The question is at what pressure the elastic constant C33 of Os (hcp) equals 912.0 GPa, give or take 3.0 GPa. Each run is a PBEsol calculation in Quantum ESPRESSO 7.5. Calculations can be done at 0, 1.5, 3 and 6 GPa and at no other setting.

At 0 GPa, the result is 891.8 GPa.
Too low on the first run, at the edge of the range. Only one direction is left to search. With 1.5 GPa, the result is 903.9 GPa.
Going by a straight line through the last two results, the target should be near 2.5 GPa. At 3 GPa, the nearest setting, we get 916.5 GPa.
The search ends without a match. The target of 912.0 GPa falls between the results for 1.5 GPa and 3 GPa, two neighbouring settings, and neither result is close enough. 3 GPa comes nearest with 916.5 GPa. Interpolating linearly puts the target at about 2.5 GPa.